## Finding the pressure that gives TaB2 (P6/mmm) a chosen Fermi velocity

The aim is to set the pressure so that TaB2 (P6/mmm) reaches a Fermi velocity of 8.46 ×10⁵ m/s, to within 0.02 ×10⁵ m/s. Calculations with PBE in GPAW are used for this. Only a fixed set of settings is allowed: 0, 3, 6 and 9 GPa.

The first run is at 3 GPa. It gives 8.56 ×10⁵ m/s. The result lies above the target, and one run gives no direction. So we also run at 6 GPa, which gives 8.67 ×10⁵ m/s.

A straight line through the last two runs reaches the target at about 0.3 GPa. The nearest setting available is 0 GPa. It gives 8.45 ×10⁵ m/s. That is close enough to 8.46 ×10⁵ m/s. The search stops after three runs.